### Longitudinal speed of sound of crystals that contain phosphorus: search for a set value

We seek, among 12 crystals that contain phosphorus, one whose longitudinal speed of sound is 4.81 km/s within 0.20 km/s, calculating the longitudinal speed of sound of one candidate at a time with AM05 in SIESTA.

Known in advance, the mean atomic mass of every candidate:

```
candidate           mean atomic mass (u)
GaIn3P4 (P-43m)                     67.3
GaBP2 (P-4m2)                       35.6
Ta2SbPS2 (Cm)                       96.5
InP (wurtzite)                      72.9
CsMg4As2P (P4/mmm)                  51.4
Al2SbP (P-4m2)                      51.7
LiLaCdP2 (Pmmm)                     64.0
GaB3P4 (P-43m)                      28.3
YP (rock salt)                      59.9
BP (zinc blende)                    20.9
AlP (zinc blende)                   29.0
RbMg4As2P (P4/mmm)                  45.4
```

The choice is guided by earlier results for crystals that contain phosphorus, in which those with a higher mean atomic mass mostly have a lower longitudinal speed of sound.

Starting with AlP, the longitudinal speed of sound comes out as 7.90 km/s. Too high. Next candidate, higher in mean atomic mass: YP (59.9 u), with 6.20 km/s. Since the last result is too high, the next candidate has a higher mean atomic mass: InP, at 72.9 u, giving 4.78 km/s. The result matches the target 4.81 km/s, so this is the crystal looked for. The search stops after three runs.